**Finding the share of Na replaced by Li at which Na3Sb (P6_3/mmc) reaches a set effective hole mass**

Using PBEsol in GPAW, I search for the share of Na replaced by Li that gives Na3Sb (P6_3/mmc) an effective hole mass of 0.19 mₑ, with a tolerance of 0.01 mₑ. In this workflow I am limited to the settings 0, 33.3, 66.7, 83.3 and 100 %.

The first run, at 66.7 %, gives 0.38 mₑ.

The value is above the target. With a single run I cannot tell which direction lowers it, so I try 33.3 % next and get 0.26 mₑ.

From the last two runs, a linear estimate gives roughly 14 %. I use 0 %, as close as the settings allow, and get 0.19 mₑ.

That is within the tolerance, so the search stops here.